We're looking among 9 crystals of space group P4/mmm for one with a mean nearest-neighbour distance of 2.172 Å, to within 0.030 Å. We work through them one by one, using PET-OMat-S in UPET.

The table below gives the mean atomic mass for all candidates, known in advance.

| candidate | mean atomic mass (u) |
|---|---|
| NaBiTe2 | 121.8 |
| Al4Co2NiPt | 59.9 |
| SrPd2As2 | 90.1 |
| Ta2MnFe | 118.2 |
| VNi2RuSi8 | 41.2 |
| Mn2CoNi | 56.9 |
| La2ScTiO6 | 46.7 |
| NaSrInHg | 106.5 |
| MgPbSeS | 85.6 |

In crystals of space group P4/mmm, the trend from earlier results is that the mean nearest-neighbour distance is mostly larger where the mean atomic mass is higher. We'll let that guide the choice.

Our first calculation is for SrPd2As2, and it gives 2.739 Å. Since the result is above the target, we pick La2ScTiO6 with its lower mean atomic mass of 46.7 u. That gives 2.155 Å. That matches the target of 2.172 Å within the tolerance, so this crystal is the one we wanted.